Screening crystals of three elements for a wanted maximum lasting d-shell moment

The question is which of 9 crystals of three elements has a maximum lasting d-shell moment of 0.64 μB, within 0.02 μB. The maximum lasting d-shell moment is calculated for one candidate at a time with PBEsol+DMFT in w2dynamics. Before these calculations, the structures had been relaxed with a different method, r2SCAN. The calculations assume a paramagnet at 600 K.

From earlier calculations, the maximum instantaneous d-shell moment of each candidate is already known:

```
candidate  structure  max. instantaneous moment of a d shell (μB)
Ba3PdO4       I4/mmm                                          0.9
Al2CuRu         Cmme                                          1.4
SrNiO3      P6_3/mmc                                          1.2
V3CN2           Amm2                                          1.7
LiNbO3           R-3                                          1.4
LaNiO3          R-3c                                          1.3
ZrTi2N3       I4/mmm                                          1.4
HfCuN2      I4_1/amd                                          0.4
VGeS4         I4_1md                                          1.8
```

To choose the next candidate, it helps that for crystals of three elements a larger maximum instantaneous d-shell moment has mostly gone with a larger maximum lasting d-shell moment in earlier results.

For the first calculation I took LaNiO3. The result is 0.54 μB. That is too low, so the next candidate should have a larger maximum instantaneous d-shell moment: Al2CuRu, with 1.4 μB. It gives 0.14 μB. With Al2CuRu the value went the wrong way, contrary to the expected trend. The maximum instantaneous d-shell moment clearly does not determine everything. Since the result is too low, I moved to a crystal with a larger maximum instantaneous d-shell moment, namely VGeS4 (1.8 μB), which gives 0.65 μB. That is within tolerance, so this crystal is the answer to the search.